Finding a target ionisation energy among films with (11-20) faces that contain selenium

I looked among 8 films with (11-20) faces that contain selenium for an ionisation energy of 4.448 eV, within 0.040 eV. The ionisation energy was calculated for one candidate after another, with PBEsol in PySCF 2.15.1.

Values of the band gap from earlier calculations are available for all candidates. They are listed here.

| candidate | crystal structure | film | band gap (eV) |
|---|---|---|---|
| YHSe(11-20) | P-6m2 | 7.6 Å | 1.6 |
| Cd2SeS(11-20) | P3m1 | 6.3 Å | 1.9 |
| Ge2SnSe2S(11-20) | P3m1 | 4.0 Å | 1.1 |
| CdHgSeS(11-20) | R3m | 4.2 Å | 1.6 |
| Pb2TeSe(11-20) | R-3m | 8.9 Å | 0.8 |
| Sn5Te4Se(11-20) | R-3m | 8.8 Å | 0.4 |
| Cd5Te4Se(11-20) | R3m | 6.8 Å | 1.5 |
| Cd2HgSeS2(11-20) | P3m1 | 4.2 Å | 1.8 |

Among films with (11-20) faces that contain selenium, earlier results show that those with a larger band gap mostly have a higher ionisation energy. I used this to guide the choice.

A first run for YHSe(11-20) gives 5.001 eV. Since the result is too high, the next candidate has a smaller band gap. I chose Ge2SnSe2S(11-20) (1.1 eV), which gives 4.758 eV. A straight line through the last two results puts the target at a band gap of about 0.5 eV. Of the remaining candidates, Sn5Te4Se(11-20) comes closest (0.4 eV), and it gives 4.475 eV. I therefore take this crystal as the answer to the search, after three runs in total.